### Finding the biaxial strain in the (001) plane that gives TiAl (P4/mmm) a target volume per atom

For TiAl (P4/mmm), the biaxial strain in the (001) plane is varied until the volume per atom reaches 15.8 Å³ within 0.1 Å³. All runs use r2SCAN in the unnamed plane-wave code. The set of permitted settings is limited to -1.5, 0, +1.5 and +3 %.

The search starts at 0 %, where the result is 16.1 Å³. The current value is too high. Since stretching a crystal usually gives it more volume, the next run uses -1.5 %, which gives 15.8 Å³. With this result inside the tolerance, the workflow finishes after two runs.